## Finding the pressure at which Co3MoSi3Ge (R3) has the desired density

Calculations with PBEsol, run in VASP 6.6.1, are used to find the pressure that gives Co3MoSi3Ge (R3) a density of 7.479 g/cm³ within 0.010 g/cm³. The available settings are limited to 0, 2, 4 and 6 GPa, and no runs can be made at other values.

The initial run at 0 GPa gives a value of 7.406 g/cm³.

It is known that pressure raises the density. With the current value too low, this points to 2 GPa as the next setting, which gives 7.479 g/cm³. This value meets the tolerance, and no further runs are needed.